This entry determines, by PBE calculations in Quantum ESPRESSO 7.5, the biaxial strain in the (100) plane at which AlGaInP3 (Cm) attains a minimum direct gap of 1.46 eV within 0.01 eV. Only the settings -0.75, 0, +0.75 and +1.5 % are open to calculation.

The run at −0.75 % comes first and gives 1.49 eV. I began at an extreme setting, and the value came out too high. That leaves the settings on a single side, and of these I take 0 % next. The result is 1.46 eV. This meets the target of 1.46 eV within the tolerance, so no further run is needed.